Finding the biaxial strain in the (0001) plane that gives WMoS4 (P-3m1) a chosen density

Which biaxial strain in the (0001) plane gives WMoS4 (P-3m1) a density of 6.527 g/cm³, within 0.008 g/cm³? Calculations with SevenNet-0+D3(BJ), carried out in SevenNet, settle this. Calculations are available only at -0.5, 0, +0.5 and +1 %.

A first run at 0 % gives 6.576 g/cm³.

Because stretching a crystal usually lowers its density, the search can respond to a value that is too high in a definite way. It continues with +1 %. That run gives 6.469 g/cm³.

A straight line through the last two runs reaches the target at about +0.46 %. The nearest available setting is +0.5 %, which gives 6.523 g/cm³.

The target of 6.527 g/cm³ is thus met within the tolerance. The search ends after three runs.